The aim is to find, among 11 crystals that contain lanthanum, one whose maximum zone-centre phonon frequency without LO shift is 473.4 cm⁻¹ to within 20.0 cm⁻¹. Each candidate is calculated in turn with PET-MAD-S 1.6, using UPET.

The table below lists the mean nearest-neighbour distance for each candidate, taken from earlier calculations.

```
candidate           mean nearest-neighbour distance (Å)
LiLaW2S8 (I-4)                                   2.3207
BaLaAu10 (Pmmm)                                  2.8723
LaSc2AlN4 (I-4m2)                                2.1715
La2GaAu4Sb (R-3m)                                2.9086
LaAl6 (Pm-3m)                                    2.6897
LaYSb2 (P4/mmm)                                  3.1941
LaPd3Se4 (Pm-3n)                                 2.5665
LaPd3 (Cu3Au type)                               2.9684
LaSc4Al2N7 (I4mm)                                2.0688
CaLaCd4 (F-43m)                                  3.1630
La3Pt3Sb4 (I-43d)                                2.8774
```

Earlier results for crystals that contain lanthanum show that those with a larger mean nearest-neighbour distance mostly have a lower maximum zone-centre phonon frequency without LO shift, which helps choose where to look next.

To start, we calculate La2GaAu4Sb and get 147.0 cm⁻¹. Too low a value calls for a smaller mean nearest-neighbour distance. The candidate LiLaW2S8, with 2.3207 Å, is calculated next and gives 470.9 cm⁻¹. That matches the target of 473.4 cm⁻¹, and the search ends after two runs.